This search varies the strain along [110] under uniaxial stress for Cd4SeS3 (P-43m). The target is a transverse strain of −0.40 %, give or take 0.07 %. The calculations use PET-OMAD-S in UPET 0.3.1. Runs are possible only at -2, -1, +1 and +2 %.

A run at −1 % comes first. It gives 0.37 %.
So far the result is too high. Since a crystal that is stretched in one direction usually shrinks across it, the next run uses +2 %. The result is −0.75 %.
Drawing a straight line through the last two results gives about +1.1 %. The nearest setting we can use is +1 %. There the value is −0.38 %.
This falls within the tolerance of the target value, −0.40 %. The search ends after three runs.